This section determines the strain along [11-20] under uniaxial stress at which the minimum direct gap of Li2ZrN2 (P-3m1) reaches 2.445 eV, within 0.006 eV. The question is answered by calculations with PBE in Elk 10.4.9. Prior to these calculations, the structures were relaxed with PBEsol. Only the settings -1.5, 0, +1.5 and +3 % are accessible to calculation.

At 0 %, the first run produces a value of 2.411 eV.

This value is too low, and a single run does not indicate in which direction to proceed. A second run is therefore made at −1.5 %, giving 2.283 eV.

The previous run departed further from the target. The search accordingly continues at +3 %, in the opposite direction, and returns 2.445 eV.

This value lies within the tolerance, and the search concludes.